**Finding the thickness of a film with (100) faces that gives CdHgS2 (Pna2_1) a chosen band gap**

We want the band gap of CdHgS2 (Pna2_1) to come to 1.45 eV, give or take 0.03 eV, by changing the thickness of a film with (100) faces. Each run is a calculation with r2SCAN in the unnamed plane-wave code. Only the following settings are available for runs: 3.6, 7.2, 10.8 and 14.3 Å.

A first calculation at 3.6 Å yields 1.71 eV. The result at the extreme setting exceeds the target, which leaves settings on a single side. Of these, 7.2 Å is the next to run, and it returns 1.47 eV. The value falls within the tolerance, so no further runs are needed. In all, the search took two runs.